At which biaxial strain in the (001) plane does the strain normal to the plane of GeC (rock salt) come to −2.2 %, within 0.3 %? This question is addressed by LDA calculations performed with VASP 6.6.1. No settings other than -3, -1.5, +1.5 and +3 % were included in the calculations.

A first run is performed at −3 % and gives 3.1 %. The result to date is too high. It is established that a crystal that is stretched in a plane usually gets thinner across it, so the search continues with +1.5 %, for which a value of −1.2 % is obtained. The last two runs, joined by a straight line, indicate a setting of about +2.5 %. The nearest available choice is +3 %, returning −2.2 %. The result agrees with −2.2 % to within the tolerance, so the search ends here, after three runs in total.